This record addresses the following question: at which strain along [001] under uniaxial stress does the mean nearest-neighbour distance of Ti4Ta3VC8 (C2/m) reach 2.1513 Å, within 0.0005 Å? The answer is determined by calculations with PET-OMAD-S in UPET 0.3.1. The search is restricted to the computed settings, namely -2.4, -1.2, 0, +1.2 and +2.4 %.

At 0 %, the initial calculation yields 2.1477 Å. As stretching a crystal usually moves its atoms apart, and the value obtained so far was too low, the search continued with +1.2 %. The result was 2.1501 Å. The change was in the correct direction but too small, so the search continues to +2.4 %, which gives 2.1514 Å. This is within the tolerance, and the search ends here. By interpolation between runs, the setting for exactly 2.1513 Å is about +2.31 %.

For reference, every run described above is collected in the table below, in chronological order.

| strain (%) | mean nearest-neighbour distance (Å) |
|---|---|
| 0 | 2.1477 |
| 1.2 | 2.1501 |
| 2.4 | 2.1514 |